**Band gap of HfS2 (CdI2 type) as a function of number of layers**

PBE+D3(BJ) calculations with VASP locate the number of layers giving HfS2 (CdI2 type) a band gap of 1.13 eV (tolerance 0.01 eV). The accessible settings are restricted to 1, 2, 3 and 5 layers.

We begin at 5 layers and obtain 1.01 eV.

Since the first run used an end setting and fell short, the remaining candidates lie on one side only. The next run, at 2 layers, gives 1.13 eV.

With this result within tolerance, the search for 1.13 eV ends.